A crystal with a minimum direct gap of 1.037 eV, within 0.090 eV, was searched for among 9 crystals of four elements. To this end, the minimum direct gap was computed with VASP, using SCAN, for one candidate at a time. The atomic positions and cell parameters had been optimized with PBEsol before these calculations were performed. The candidates are listed below together with their known mean atomic mass.

| candidate | mean atomic mass (u) |
|---|---|
| SrZrAl2O6 (P4/mmm) | 32.9 |
| Al2Ga2InSb5 (Imm2) | 91.7 |
| AlIn2AsP2 (P3m1) | 65.6 |
| AlGa2AsP2 (P3m1) | 50.5 |
| Al2GaInN4 (P-42m) | 36.8 |
| KScTi2O6 (Amm2) | 27.6 |
| LaNbSi2O8 (I-4m2) | 34.7 |
| MgZnGa4O8 (F-43m) | 35.5 |
| Sr2ScBiO6 (C2/c) | 52.5 |

Among crystals of four elements, a higher mean atomic mass has been found in earlier results to go mostly with a smaller minimum direct gap, and the selection was guided accordingly.

For LaNbSi2O8, the first candidate, the minimum direct gap was calculated as 2.851 eV. As the value was too high, AlIn2AsP2 was taken next because of its higher mean atomic mass of 65.6 u. A value of 1.082 eV was obtained. The target is met by AlIn2AsP2, with a value of 1.082 eV, after two runs.